## Control of band gap in ZrSiO4 (I4_1/amd) by biaxial strain in the (001) plane

The objective is a band gap of 4.63 eV for ZrSiO4 (I4_1/amd), to within 0.01 eV, by adjusting the biaxial strain in the (001) plane. Each run is a PBEsol calculation in VASP. Calculations are available only at the following settings: -1.5, -0.75, 0, +0.75 and +1.5 %.

The first run, at 0 %, gives 4.69 eV. The value is too high, and one run alone does not indicate the direction of change. A second run at +1.5 % gives 4.56 eV. Drawing a straight line through the two most recent results gives an estimate of about +0.69 %. At +0.75 %, the nearest setting available, the value is 4.63 eV. This meets the tolerance, and the search is complete after three runs.